Target for this series: a maximum zone-centre phonon frequency without LO shift of 251.9 cm⁻¹ for BiSbS3 (single layer), within 1.0 cm⁻¹, by adjusting the biaxial strain in its plane. Calculations are done with PET-OMat-S in UPET. The accessible settings are limited to 0, +0.8, +1.6 and +2.4 %, and the answer is therefore confined to these values.

The initial run at +0.8 % returned 259.1 cm⁻¹. As the value is too high and the direction is not yet known, a second point was calculated at +2.4 %. The result was 245.8 cm⁻¹. According to a linear estimate based on the last two runs, the target lies at about +1.67 %. The nearest possible setting is +1.6 %, and it gave 252.4 cm⁻¹. The target is thus met within the tolerance, and the search concludes.